I sought, among 11 crystals of space group C2, a crystal with a band gap of 4.38 eV within 0.20 eV. The band gap was computed with HSE06 in VASP, one candidate at a time. The crystal structures used here had previously been relaxed with PBE.

To guide the search, I use the mean atomic mass, which is known for all candidates and given below.

```
candidate      mean atomic mass (u)
Si2SnO6                        30.1
Li4ZrPbO6                      35.2
Cs2BiAsO4                      76.7
Ga2AsP                         61.3
Si3GeO8                        23.7
Al2Cu2TeSe3                    68.2
Na2AlGaSi4O12                  22.4
Pb6Te3Se2S                    151.3
GeC2O6                         21.4
Zr2GeO6                        39.0
NaGaP2S7                       34.5
```

In earlier results for crystals of space group C2, the mean atomic mass and the band gap have mostly moved in opposite directions, a higher mean atomic mass going with a smaller band gap. I follow this trend in picking the next candidate.

1. The search starts with Na2AlGaSi4O12. Its band gap is 6.50 eV.
2. Since the value exceeds the target, the next candidate should have a higher mean atomic mass. I chose Ga2AsP (61.3 u) and obtained 1.76 eV.
3. From the last two results, a linear estimate gives a mean atomic mass of about 39.8 u for the target. The candidate left with the closest mean atomic mass is Zr2GeO6 (39.0 u), and it gives 6.09 eV.

In all, I made three runs in this search. On the evidence of those runs and of the rule by which candidates were chosen, the crystal I was seeking should have a mean atomic mass between 39.0 u and 61.3 u, but no candidate left untried lies in that interval. The closest value among my results was 6.09 eV, obtained for Zr2GeO6.